Ti3Ta3Cu2Ru4 (P-3m1): matching a target in-plane stress by varying the biaxial strain in the (0001) plane

The question was at which biaxial strain in the (0001) plane the in-plane stress of Ti3Ta3Cu2Ru4 (P-3m1) reached 7.502 GPa, within 0.900 GPa. We answered it with r2SCAN calculations in the unnamed plane-wave code. The available settings were -2.4, -1.2, +1.2 and +2.4 %. No others could be used.

The search began at −2.4 %, which gave −9.134 GPa. More stretching needs more tensile stress. The value so far was too low, so this fixed the side to search. We ran +1.2 % and obtained 4.103 GPa. Fitting a straight line to the last two points gave about +2.1 %. At +2.4 %, the nearest available setting, the value was 7.933 GPa. This lay within the tolerance of the target, so we stopped.

Here is the full record of runs, from first to last.

| strain (%) | in-plane stress (GPa) |
|---|---|
| −2.4 | −9.134 |
| 1.2 | 4.103 |
| 2.4 | 7.933 |